The task was to find the biaxial strain in the (0001) plane at which the mean nearest-neighbour distance of InN (wurtzite) reached 2.1800 Å, within 0.0010 Å. This was determined with PBE+D3(BJ) calculations in SIESTA 5.4.2. The available runs covered -0.75, 0, +0.75 and +1.5 %, and nothing in between or beyond.

A first calculation at +0.75 % returned 2.1957 Å.

Because stretching a crystal usually moves its atoms apart, and because the value so far was too high, the search continued with -0.75 %. This run gave 2.1796 Å. The tolerance was met, and the search ended here.